Which of 8 crystals that contain phosphorus has an effective hole mass of 0.277 mₑ, within 0.005 mₑ? We calculate the effective hole mass one candidate at a time with r2SCAN in the unnamed code. The geometries come from an earlier relaxation with PBEsol.

Earlier calculations give the minimum direct gap of each candidate, listed below.

| candidate | structure | minimum direct gap (eV) |
|---|---|---|
| Al4Ga4As5P3 | Pm | 1.5 |
| GaAlP2 | Pmc2_1 | 1.9 |
| AlGaIn2As3P | Cm | 1.0 |
| In5As3P2 | R3m | 0.4 |
| GaIn4P5 | R3m | 0.9 |
| Al2GaIn2P5 | R3m | 1.5 |
| Al2In4Sb3P3 | Cm | 0.5 |
| Ga5AsP4 | R3m | 1.7 |

Earlier results for crystals that contain phosphorus show that those with a larger minimum direct gap mostly have a larger effective hole mass, which helps choose where to look next.

1. First up is In5As3P2, with an effective hole mass of 0.087 mₑ.
2. Below the target. Al4Ga4As5P3 has a larger minimum direct gap, 1.5 eV, and gives 0.276 mₑ.

The calculation for Al4Ga4As5P3 gives 0.276 mₑ and meets the target. The search took two runs.